## The band gap of GaS (single layer) as a function of strain along the line at right angles to a shortest lattice vector under uniaxial stress

The aim here is to find the strain along the line at right angles to a shortest lattice vector under uniaxial stress at which the band gap of GaS (single layer) reaches 2.454 eV, within 0.007 eV. The calculations use PBE in VASP. Only the settings -0.5, 0, +0.5 and +1 % were available for the calculations.

At 0 %, the first calculation gives 2.409 eV.

That is too low, and one run does not tell us which way to go, so a second run follows at -0.5 %. It gives 2.454 eV. That is close enough to the target of 2.454 eV, and the search stops after two runs.